To pin down the biaxial strain in the (001) plane at which CaTe (rock salt) had a phonon-limited hole mobility at 300 K of 80.95 cm²/(V s), within 2.00 cm²/(V s), a series of PBEsol runs was made in Quantum ESPRESSO 7.5. Mobilities combine HSE06 bands (VASP) with GGA electron–phonon couplings (Quantum ESPRESSO). Only a fixed set of settings was available for the simulations: -1, 0, +1 and +2 %.

The initial run was made at 0 % and gave 77.05 cm²/(V s). The first value was too low. Without knowing which way to move, we ran a second calculation at +1 %, which gave 70.06 cm²/(V s).

The last two runs, joined by a straight line, pointed to roughly −0.6 %. At −1 %, the closest setting on offer, the result was 86.11 cm²/(V s). In the end the target of 80.95 cm²/(V s) was bracketed but not met. The results for the neighbouring settings −1 % and 0 % both fell outside the tolerance, with 0 % nearer at 77.05 cm²/(V s). Joining them with a straight line gave an estimate of about −0.4 % for the point where the target would be reached.